## Which share of In replaced by Al brings In4SbAsP2 (Pm) to the target transverse speed of sound?

At which share of In replaced by Al does the transverse speed of sound of In4SbAsP2 (Pm) come to 2.177 km/s, within 0.050 km/s? We answer this with PET-OMat-S+D3(BJ) calculations in UPET. The workflow supports runs at 0, 25, 50, 75 and 100 % and at no other settings.

At 100 %, the first run gives 3.277 km/s. A first run at the outermost setting gave a value that was too high. The only way to go from there is toward the other end, so we tried 75 % next and got 2.965 km/s. We are getting closer but have not reached the target yet, so we continue to 50 %, which gives 2.621 km/s. Drawing a straight line through the last two results puts the target at about 18 %. We run at 25 %, the closest setting available, and get 2.307 km/s. The last step helped but did not go far enough, so we move on to 0 %. The result there is 2.187 km/s. That is inside the tolerance for a target of 2.177 km/s, so we stop after five runs.